**Dependence of the strain normal to the plane of VCrS4 (P2/m) on biaxial strain in the (001) plane**

A target strain normal to the plane of 1.435 %, with a tolerance of 0.200 %, is set for VCrS4 (P2/m). The required biaxial strain in the (001) plane is located by calculations with PBE+D3(BJ) in VASP. The available settings are limited to -2, -1, +1 and +2 %.

A value of −2.302 % results from the initial run at +2 %. Because a crystal that is stretched in a plane usually gets thinner across it, and the value so far is too low, the search was moved to −1 %. A value of 0.930 % was found.

As the last step fell short, the search continues in the same direction at −2 %, where 1.893 % is found. No setting gives a result within the tolerance. The target of 1.435 % lies between the results for the neighbouring settings −2 % and −1 %, but neither is close enough. The closest is −2 %, with 1.893 %. A straight line between the two results reaches 1.435 % at about −1.5 %.